This record follows a search through 10 antimony-doped crystals that contain carbon for a substitution energy of 0.8 eV, within 0.1 eV. Each candidate is calculated in turn with PBEsol, using the unnamed code.

The distance to the site's neighbours of each candidate is known from earlier calculations and is listed below.

| candidate | crystal structure | defect | mean distance to neighbours (Å) |
|---|---|---|---|
| Si5Ge5SnC | Pm | Sb-doped, cell of 24 atoms | 2.6200 |
| CuCSN | R3m | Sb-doped, cell of 32 atoms | 2.0765 |
| Si2GeSnC2 | Imm2 | Sb-doped, cell of 30 atoms | 2.1156 |
| Si5SnC6 | Cm | Sb-doped, cell of 48 atoms | 2.0631 |
| Si5Ge3C2 | Cm | Sb-doped, cell of 30 atoms | 2.4994 |
| Si4GeC3 | Amm2 | Sb-doped, cell of 32 atoms | 2.4066 |
| TiSiC2 | R3m | Sb-doped, −1% biaxial strain in the (0001) plane, cell of 64 atoms | 2.0939 |
| Si4Ge3SnC2 | Cm | Sb-doped, cell of 30 atoms | 2.5497 |
| Hf2SiC | Pmn2_1 | Sb-doped, cell of 32 atoms | 2.9234 |
| Al4C3 | R-3m | Sb-doped, cell of 63 atoms | 2.4499 |

Earlier results for antimony-doped crystals that contain carbon show that those with a larger distance to the site's neighbours mostly have a lower substitution energy. This guides the choice of the next candidate. First we calculate Sb-doped Hf2SiC, which gives 0.2 eV. Too low. Moving to a smaller distance to the site's neighbours, the search takes Sb-doped Si4Ge3SnC2, at 2.5497 Å, which returns 0.8 eV. That matches the target of 0.8 eV, so this crystal is the one sought.